Picking one crystal from crystals of space group P2_1/c by its band gap

Goal: find which of 13 crystals of space group P2_1/c has a band gap of 3.64 eV, within 0.20 eV. The band gap is calculated for one candidate at a time with r2SCAN in VASP. Known mean nearest-neighbour distance of the candidates, taken from earlier calculations:

| candidate | mean nearest-neighbour distance (Å) |
|---|---|
| CaBiO3 | 2.185 |
| Ti2SiGe | 2.503 |
| Pt2SiGe | 2.444 |
| LiCO2 | 1.444 |
| RuSb4 | 2.681 |
| IrBi2 | 2.729 |
| Ag2Se | 2.663 |
| Sr2TaInO6 | 2.115 |
| MgAs4 | 2.482 |
| NbAlO4 | 1.913 |
| HfSe2 | 2.657 |
| NaCO2 | 1.522 |
| Rb2SnI6 | 3.078 |

For crystals of space group P2_1/c, earlier calculations found a smaller band gap mostly where the mean nearest-neighbour distance is larger. The next candidate is picked on that basis.

1. The search begins with CaBiO3, whose band gap is 0.97 eV.
2. To raise the result, the next crystal has a smaller mean nearest-neighbour distance: LiCO2, at 1.444 Å. Its calculation gives 3.71 eV.

The search ends here, with this crystal as the answer.